Using PBE in GPAW, we look for the biaxial strain in the (0001) plane that brings the volume per atom of PbSbAsO6 (P312) to 14.223 Å³, within 0.020 Å³. Calculations are available at -1, 0, +1 and +2 % and at no other settings.

A first calculation at −1 % yields 14.059 Å³. At this point the value is too low. It is known that stretching a crystal usually gives it more volume, so the search moves to +1 %. The result there is 14.361 Å³.

The last two runs define a straight line, which crosses the target at about +0.1 %. At 0 %, the nearest available setting, the result is 14.211 Å³. Since this is close enough to 14.223 Å³, the search is complete.

Here is an overview of all the runs, given in the same order as they were made.

| strain (%) | volume per atom (Å³) |
|---|---|
| −1 | 14.059 |
| 1 | 14.361 |
| 0 | 14.211 |